### Search among crystals of space group P-3m1 that contain palladium for a target maximum zone-centre phonon frequency without LO shift

This search goes through 12 crystals of space group P-3m1 that contain palladium to find a maximum zone-centre phonon frequency without LO shift of 280 cm⁻¹ within 6 cm⁻¹. The calculations use MACE-MPA-0 in MACE 0.3.16, one candidate at a time.

Below, each candidate is listed with its known mean atomic mass.

| candidate | mean atomic mass (u) |
|---|---|
| FeCoPd | 74 |
| AlPd2Si2 | 59 |
| CoCuPd | 76 |
| Fe3Ni2Pd4Si3 | 66 |
| Cr2PdRuP4 | 54 |
| Ni5Pd | 67 |
| PdPtS2 | 91 |
| CuPdSn2 | 102 |
| NiPdBi2 | 146 |
| Co2PdSi6 | 44 |
| Au3PdSn4 | 147 |
| Au2PdSn3 | 143 |

Earlier results for crystals of space group P-3m1 that contain palladium show that those with a higher mean atomic mass mostly have a lower maximum zone-centre phonon frequency without LO shift. This guides the choice among the candidates.

The search starts with CuPdSn2, which gives 198 cm⁻¹.

Too low a result calls for a lower mean atomic mass. The candidate Cr2PdRuP4, at 54 u, gives 306 cm⁻¹.

A straight line through the last two results puts the target at a mean atomic mass of about 66 u. Of the remaining candidates, Fe3Ni2Pd4Si3 comes nearest, with 66 u. It gives 322 cm⁻¹.

Fe3Ni2Pd4Si3 does not follow the rule of thumb, as its result moved away from the target. Other factors besides the mean atomic mass play a role. Since the value is too high, PdPtS2 is taken next for its higher mean atomic mass of 91 u. The result is 219 cm⁻¹.

A linear estimate from the last two results places the target near a mean atomic mass of 76 u. The closest remaining candidate is CoCuPd, at 76 u, which gives 235 cm⁻¹.

Since the value is too low, Ni5Pd is taken next for its lower mean atomic mass of 67 u. The result is 279 cm⁻¹.

This value is within the tolerance. The search ends with this crystal, after six runs.